Calculations with PBEsol in GPAW 26.7.0 were used to locate the pressure at which the minimum direct gap of GaAgTe2 (I-42d) came to 0.35 eV, within 0.01 eV. Only the settings 0, 0.5, 1 and 2 GPa were available for the calculations.

A first calculation was performed at 0 GPa and yielded 0.28 eV. Since the opening run at an outermost setting fell short of the target, the search continued on the one remaining side, with 1 GPa, which yielded 0.35 eV. This value fell within the tolerance, so the search was concluded after two runs.